**Elastic constant C11 across crystals that contain gallium: progress toward a match**

Which of 11 crystals that contain gallium has an elastic constant C11 of 226 GPa, within 7 GPa? To answer this, we calculated the elastic constant C11 of the candidates one at a time, with PET-OMat-S in UPET 0.3.1.

For each of the candidates, the mean nearest-neighbour distance is available from previous calculations, as shown below.

| candidate | structure | mean nearest-neighbour distance (Å) |
|---|---|---|
| Ti2GaMo | P4/mmm | 2.7327 |
| GaB3SbAs3 | R3m | 2.2038 |
| Ga3Mo2 | P4/m | 2.5797 |
| Al2GaBN4 | I-4 | 1.7390 |
| GaAuSn | I4mm | 2.9004 |
| LaLuCrGa6 | F-43m | 2.6296 |
| Ga7InSb8 | F-43m | 2.7038 |
| Ga2AsP | P-4m2 | 2.4295 |
| Hf6Ga2Mo | P-62m | 2.8187 |
| TaNbGa6 | P4/mmm | 2.7071 |
| Ga2PN | P-4m2 | 2.1263 |

For crystals that contain gallium, previous results indicate that the elastic constant C11 tends to be lower where the mean nearest-neighbour distance is larger, and the choice of the next candidate followed this trend.

Our starting point was Ga3Mo2, for which the calculation gave 189 GPa. Since the value lay below the target, the next candidate was Ga2AsP, which has a smaller mean nearest-neighbour distance of 2.4295 Å, and its calculation returned 129 GPa. With Ga2AsP, the result moved away from the target instead of toward it, a reminder that the mean nearest-neighbour distance does not decide everything. The search continued. With the value below the target, we moved to GaB3SbAs3, whose mean nearest-neighbour distance of 2.2038 Å is smaller, and found 200 GPa. From a linear estimate based on the last two results we expected the target near a mean nearest-neighbour distance of 2.1211 Å, so we took Ga2PN, the closest remaining candidate at 2.1263 Å, and obtained 229 GPa. The search therefore stopped with this crystal as the one being looked for.